Finding the pressure that gives CdHg3Te2S2 (P4/mmm) the wanted lattice parameter c

Which pressure gives CdHg3Te2S2 (P4/mmm) a lattice parameter c of 11.3787 Å, within 0.0200 Å? Calculations with MACE-MPA-0 in MACE settle this. We pick the answer from 0, 1.5, 3 and 6 GPa, because those are the only settings we can run.

Starting at 0 GPa, we obtain 11.8034 Å. With the value too high, we turn to 1.5 GPa, because pressure usually shortens the lattice parameters. This run gives 11.6657 Å. A straight line through the last two points meets the target at roughly 4.6 GPa. At 6 GPa, the nearest setting, we get 11.3885 Å. We reach the target with 6 GPa, which gives 11.3885 Å.